## A search over the biaxial strain in the (11-20) plane for the band gap of MgGeO3 (R32)

Using mBJ as run in VASP 6.6.1, calculations are performed for MgGeO3 (R32) at several values of the biaxial strain in the (11-20) plane until its band gap lies within 0.020 eV of 5.125 eV. Before these calculations, the structures were relaxed with a different method, r2SCAN. The calculations are possible at the settings -1.6, -0.8, 0, +0.8 and +1.6 % and at no others.

The search begins at 0 %, where the result is 4.943 eV. Because the result is too low and a single run cannot reveal the direction to take, a further calculation follows at +1.6 %. It gives 4.692 eV.

A straight line through the last two results reaches the target at about -1.16 %. The nearest available setting is -0.8 %, which gives 5.032 eV. By a linear estimate from the two most recent runs, the target lies at about -1.46 %. The calculation at the nearest available setting, -1.6 %, gives 5.113 eV. With this result the target of 5.125 eV is met within the tolerance, and the search ends.